**Looking through crystals of three elements for a given elastic constant C33**

The goal is an elastic constant C33 of 203.3 GPa, with a tolerance of 10.0 GPa, among 12 crystals of three elements. We work through them one by one with MACE-MPA-0 calculations in MACE 0.3.16. So before starting, here is the volume per atom of each candidate, as found in earlier calculations.

\begin{tabular}{lrr}
\hline
candidate & structure & volume per atom (Å³) \\
\hline
Ta2WN3 & P3 & 11.024 \\
Ti2CuAg & P4mm & 15.945 \\
In2Ni2Au & P3m1 & 17.500 \\
Al2Ni2Cu & P3m1 & 13.566 \\
Ge7Sn2C3 & P3m1 & 19.275 \\
Au2PbO4 & I4\_1/a & 14.601 \\
La2Al8Ru & P4/mmm & 20.358 \\
Ru4Si3Sn & R3 & 14.405 \\
Ti3C2N & P-3m1 & 9.998 \\
ZrCrRu2 & P4/mmm & 15.506 \\
Hf5Si4N & R-3m & 17.257 \\
Co2NiCu & I4/mmm & 11.181 \\
\hline
\end{tabular}

For crystals of three elements, the volume per atom and the elastic constant C33 have mostly moved in opposite directions in earlier results: a larger volume per atom, a lower elastic constant C33. That tells us where to look next.

1. The first candidate is Co2NiCu, which gives 268.8 GPa.
2. The value is above the target, so we move to Al2Ni2Cu, with its larger volume per atom of 13.566 Å³. It gives 261.7 GPa.
3. Too high. We go to a larger volume per atom and take ZrCrRu2, whose volume per atom is 15.506 Å³. That gives 330.8 GPa.
4. The rule of thumb doesn't hold for ZrCrRu2: the result got further from the target, so other things matter besides the volume per atom. Since that's too high, we look for a larger volume per atom. For In2Ni2Au the volume per atom is 17.500 Å³, and the result is 205.2 GPa.

Since the result is within the tolerance of the target value, this is the crystal we wanted.